Using VASP at the PBEsol level, we search for the pressure at which Al2B2SbN3 (Amm2) attains a density of 3.854 g/cm³, to within 0.020 g/cm³. No settings other than 0, 2, 4, 6 and 8 GPa were included in the calculations.

The first calculation, at 0 GPa, gives 3.507 g/cm³. The present value is too low. Because pressure raises the density, the appropriate next setting is 4 GPa, and this yields 3.685 g/cm³.

From a linear estimate through the last two points, the target should lie at roughly 7.8 GPa. At 8 GPa, the closest available setting, we obtain 3.852 g/cm³. Agreement with 3.854 g/cm³ is thus achieved within the tolerance, concluding the search after three runs.

A chronological summary of all runs discussed above is provided in the table that follows.

\begin{tabular}{lr}
\hline
pressure (GPa) & density (g/cm³) \\
\hline
0 & 3.507 \\
4 & 3.685 \\
8 & 3.852 \\
\hline
\end{tabular}